## GdScO3 (Pnma): solving for the share of Gd replaced by Y at a given formation energy

For GdScO3 (Pnma), which share of Gd replaced by Y brings the formation energy to −3.656 eV/atom, within 0.004 eV/atom? Each trial is an HSE06 calculation in the unnamed code. The available settings are 0, 25, 50, 75 and 100 %. There are no runs at any other setting.

The first run is at 50 % and gives −3.690 eV/atom.

100 % next, since the result is too low and a single run shows no direction. It gives −3.725 eV/atom.

A linear estimate from the last two runs gives about 1 %. The closest available setting is 0 %, and it gives −3.655 eV/atom.

That meets the target of −3.656 eV/atom within the tolerance, which ends the search.